The task is to find, among 15 crystals that contain zirconium, a crystal whose band gap is 1.9 eV to within 0.2 eV. Each candidate is calculated separately using the unnamed code with r2SCAN. I start from earlier calculations, which give the formation energy for every candidate:

| candidate | formation energy (eV/atom) |
|---|---|
| ZrMoH2O6 (R-3) | −1.912 |
| ZrTiSiN (R3m) | −1.128 |
| ZrHf2SiO8 (R3m) | −3.169 |
| ZrGeO4 (P-4m2) | −2.485 |
| Zr2W3N5 (P-6m2) | −0.850 |
| Zr2Ti2SiGe (C2/m) | −0.693 |
| Zr2HfTiO8 (P2/m) | −3.585 |
| Zr3Al3Cu2Pd (P-62m) | −0.620 |
| Sr2ZrSnO6 (Fm-3m) | −3.023 |
| Ba2CaZr3O9 (P-3m1) | −3.529 |
| Zr3HfTi2N6 (Cm) | −1.894 |
| KLaZr2Se6 (P4/mmm) | −1.597 |
| ZrTiAl4O10 (Amm2) | −3.328 |
| Zr2NbVO8 (I-4) | −3.237 |
| Zr5Se4 (I4/m) | −1.289 |

Among crystals that contain zirconium, earlier results show that a higher formation energy mostly goes with a smaller band gap. I let this guide which candidate to try.

The first calculation, for Sr2ZrSnO6, gives 5.0 eV. The value is above the target. I therefore chose Zr2W3N5, with its higher formation energy of −0.850 eV/atom, and got 0.0 eV. From a linear estimate over the last two runs, the formation energy should be about −1.676 eV/atom. The closest remaining candidate is KLaZr2Se6 at −1.597 eV/atom, which gives 0.3 eV. The value is below the target. I therefore chose ZrGeO4, with its lower formation energy of −2.485 eV/atom, and got 1.7 eV. This crystal meets the target of 1.9 eV, and I stopped the search here.